Goal: a density of 4.76 g/cm³, within 0.20 g/cm³. Candidates: 10 crystals of space group I4/mmm. Method: PBE in GPAW, one candidate per run. The mean atomic mass is already known for each candidate. The table lists it.

```
candidate   mean atomic mass (u)
KAgO                        54.3
Al3Mo                       44.2
Mg8Si2GeSn                  36.8
Cs2AgF4                     64.2
BaNi2P2                     63.3
Li2PdH4                     17.8
BaSi2                       64.5
SrCo2Ge2                    70.1
V2WC3                       53.6
LiAu3                      149.5
```

Earlier results for crystals of space group I4/mmm give a useful rule. A higher mean atomic mass mostly comes with a higher density. So the mean atomic mass guides the choice.

First candidate: SrCo2Ge2. Result: 6.53 g/cm³. Since the result is too high, we choose a crystal with a lower mean atomic mass. This is V2WC3, at 53.6 u. Its result is 9.26 g/cm³. The result for V2WC3 moved away from the target. This goes against the rule of thumb. So mean atomic mass is not all that counts. The search goes on. Since the result is too high, we choose a crystal with a lower mean atomic mass. This is Li2PdH4, at 17.8 u. Its result is 3.11 g/cm³. A straight line through the last two results reaches the target at a mean atomic mass near 27.4 u. The closest candidate still left is Mg8Si2GeSn (36.8 u), which gives 2.69 g/cm³. Mg8Si2GeSn breaks the rule of thumb. Its result moved away from the target. Clearly mean atomic mass is not the only factor. We go on. Since the result is too low, we choose a crystal with a higher mean atomic mass. This is Al3Mo, at 44.2 u. Its result is 4.83 g/cm³. So this is the crystal we were looking for.